For Ba3SrNb2O9 (P6_3/mmc), we look for the pressure that gives a lattice parameter c of 15.58 Å within 0.02 Å. The lattice parameter c is calculated with PBE, using Quantum ESPRESSO. Only the following settings can be used in a run: 0, 2, 4 and 6 GPa.

The first run, at 0 GPa, gives 16.01 Å. The next run uses 2 GPa and gives 15.85 Å. This choice follows from two facts: the value so far is too high, and pressure usually shortens the lattice parameters.

The linear estimate from the last two runs is about 5.4 GPa. At 6 GPa, the nearest available setting, the result is 15.58 Å. This meets the target: at 6 GPa, the result is 15.58 Å.